At which biaxial strain in the (110) plane does the volume per atom of SrTi2PbO6 (I-42m) reach 12.66 Å³, within 0.02 Å³? I answer this with SevenNet-0 calculations in SevenNet. Runs are available at 0, +0.75, +1.5 and +2.25 % and at no other setting.

Starting at 0 %, I obtain 12.38 Å³. The value so far is too low. Since stretching a crystal usually gives it more volume, I know which side to search on, and I try +0.75 % next. It gives 12.55 Å³. I fit a straight line to the last two runs and read off about +1.24 %. The run at +1.5 %, the nearest available setting, gives 12.67 Å³. Close enough: the search finishes here, after three runs in total.

For reference, I collect every run from the steps above in the following table, in the order in which they were made.

```
strain (%)  volume per atom (Å³)
0                          12.38
0.75                       12.55
1.5                        12.67
```